The task is set for Al2SbAs (Cm). At which biaxial strain in the (100) plane does its in-plane stress come to -2.2 GPa, within 0.2 GPa? Calculations with PET-OMat-S in UPET are used to answer this. No settings other than -1.6, -0.8, +0.8 and +1.6 % can be used for the runs.

The starting point is +0.8 %. There, 0.9 GPa is found. The present value is too high. The side to search is set by a known relation: more stretching needs more tensile stress. Accordingly -1.6 % is used. It yields -2.2 GPa. The target of -2.2 GPa is therefore reached within the tolerance. The search stops here.